Calculations with GLLB-SC, performed in GPAW 26.7.0, are used to locate the biaxial strain in the (110) plane at which ZrSO (P4/nmm) has a band gap of 1.76 eV, within 0.01 eV. The atomic positions and cell shapes come from a prior relaxation at the r2SCAN level. Within this study, a crystal can be computed at -3.6, -2.4, -1.2 and 0 % only.

The first run, at 0 %, gives 1.84 eV. With the extreme setting of the first run giving too high a result, every remaining candidate lay on a single side of it. Of these, −2.4 % was tried next, and the calculation returned 1.72 eV. A straight line through the previous two results meets the target at approximately −1.6 %. Running at the nearest available setting, −1.2 %, gives 1.78 eV. The search ended without a match. The target of 1.76 eV falls between the results for the adjacent settings −2.4 % and −1.2 %, but both miss it by more than the tolerance allows. The nearest result came from −1.2 %, with 1.78 eV. Interpolating linearly between the two suggests the target would be reached at about −1.6 %.